Search among 13 crystals that contain mercury for a density of 6.942 g/cm³, tolerance 0.090 g/cm³. Method: PBE+D3(BJ) in SIESTA 5.4.2, one candidate per run. For every candidate, the mean atomic mass is known in advance. It is given below.

<table>
<tr><th>candidate</th><th>mean atomic mass (u)</th></tr>
<tr><td>CdHgTeSe (Pmm2)</td><td>130</td></tr>
<tr><td>HgPbTeSe (R3m)</td><td>154</td></tr>
<tr><td>Hg2TeSe (P3m1)</td><td>152</td></tr>
<tr><td>ZnHgSeS (P3m1)</td><td>94</td></tr>
<tr><td>Zn5Cd2HgS8 (Pm)</td><td>63</td></tr>
<tr><td>Hg4Te3S (I-42m)</td><td>152</td></tr>
<tr><td>ZnHgS2 (P6_3mc)</td><td>83</td></tr>
<tr><td>CdHgS2 (P3m1)</td><td>94</td></tr>
<tr><td>In2HgS4 (spinel)</td><td>80</td></tr>
<tr><td>La4MgHgSe8 (I-4)</td><td>101</td></tr>
<tr><td>Hg7Se6S (Imm2)</td><td>136</td></tr>
<tr><td>MgHg3Te2S2 (P3m1)</td><td>118</td></tr>
<tr><td>Hg4Te3Se (P-43m)</td><td>158</td></tr>
</table>

Earlier results on crystals that contain mercury are used here. In that group, the density is mostly higher where the mean atomic mass is higher. We start with Zn5Cd2HgS8. Result: 4.902 g/cm³. The result is below target. We move to a higher mean atomic mass and pick Hg7Se6S (136 u). Result: 7.758 g/cm³. A straight line through the last two results puts the target at a mean atomic mass of about 115 u. Of those left, MgHg3Te2S2 comes nearest (118 u). It gives 6.619 g/cm³. A linear estimate puts the target at about 123 u in mean atomic mass. The nearest candidate left is CdHgTeSe, with 130 u. Result: 6.713 g/cm³. Search closed. Based on the results so far and the search rule, the target crystal should have a mean atomic mass between 130 u and 136 u. No untried candidate falls in that range. The closest result was that of CdHgTeSe, at 6.713 g/cm³.